Tuning the band gap of GaAl3N4 (P-4m2) by varying the strain along [001] under uniaxial stress

At which strain along [001] under uniaxial stress does the band gap of GaAl3N4 (P-4m2) come to 3.03 eV, within 0.01 eV? We answered this with PBEsol calculations in VASP. Only 0, +1, +2 and +3 % are available as settings for the runs.

We started at 0 %. This gives 3.13 eV. An extreme setting was tried first. It gave a value that was too high, which left settings on one side only. The second run, with +2 %, gave 3.04 eV. This meets the target within the tolerance. The search required two runs.